Band gap of ZrSi3O8 (P3) tuned by strain along [0001] under uniaxial stress

Aim of this series: the strain along [0001] under uniaxial stress giving ZrSi3O8 (P3) a band gap of 5.564 eV within 0.010 eV, found from runs with r2SCAN in GPAW 26.7.0. Settings available for the runs: -0.8, 0, +0.8 and +1.6 %. Nothing in between could be run.

The series began at 0 %, with a result of 5.694 eV. Since the value was too high and one run gave no direction, the next run was placed at -0.8 %. Result: 5.751 eV. A linear estimate placed the target at about +1.82 %. The run was made at +1.6 % instead, as the nearest possible setting, and gave 5.560 eV. The search ended here, since the result was inside the tolerance. Total: three runs.

The runs were as follows, in the order they were done.

| strain (%) | band gap (eV) |
|---|---|
| 0 | 5.694 |
| -0.8 | 5.751 |
| 1.6 | 5.560 |